Calculations with UPET 0.3.1 at the PET-MAD-S 1.6 level are employed to determine the biaxial strain in the (001) plane at which the density of ZrNiSn (half-Heusler) equals 7.700 g/cm³ within 0.020 g/cm³. Calculations are available only at -2, -1, 0, +1 and +2 %, so the answer has to be drawn from these settings.

Starting at 0 %, one obtains 7.805 g/cm³. The result so far was too high, and since stretching a crystal usually lowers its density, the next run used +2 %, which gave 7.580 g/cm³. A straight line through the last two runs reaches the target at about +0.9 %, and the nearest available setting, +1 %, gives 7.693 g/cm³. Since this meets the target of 7.700 g/cm³ within the tolerance, the search ended here, having required three runs in all.